Which of 13 crystals of space group R-3m has a band gap of 4.7 eV, within 0.2 eV? Each candidate is calculated in turn. The calculations use PBE in GPAW. The geometries were not relaxed in these runs. They had been relaxed with LDA before. The table below gives the known mean atomic mass of each candidate.

```
candidate   mean atomic mass (u)
CoNiSn4                    98.74
KLaO2                      52.50
RbKPb2O3                   83.85
NaLaO2                     48.47
GaInTe2                   109.94
AlIr                      109.60
GaP                        50.35
RbLaO2                     64.09
Sr3P2O8                    34.83
Ta2NiRuSi2                 96.31
Na2BrCl                    40.33
ScAgO2                     46.21
K2Sn2O3                    51.94
```

Among crystals of space group R-3m, a higher mean atomic mass mostly goes with a smaller band gap. Earlier results show this. The choice of candidate follows from it. The search starts with RbKPb2O3. The result is 1.5 eV. The result is below the target. So a crystal with a lower mean atomic mass comes next: Na2BrCl, at 40.33 u. It yields 4.6 eV. This is the crystal sought. The search is complete.